## Which biaxial strain in the (001) plane gives Th3Tl5 (Cmcm) the right density

The question here is at which biaxial strain in the (001) plane the density of Th3Tl5 (Cmcm) reaches 12.396 g/cm³, within 0.009 g/cm³. We'll answer it with MACE-MPA-0 calculations in MACE. The runs are limited to -0.5, 0, +0.5 and +1 %, with nothing in between.

The first run, at -0.5 %, gives 12.456 g/cm³. The value so far is too high, and we know that stretching a crystal usually lowers its density. That points us to 0 %, which gives 12.395 g/cm³. So we're within the tolerance, and that ends the search. For the record, interpolation between the runs puts exactly 12.396 g/cm³ at about -0.008 %.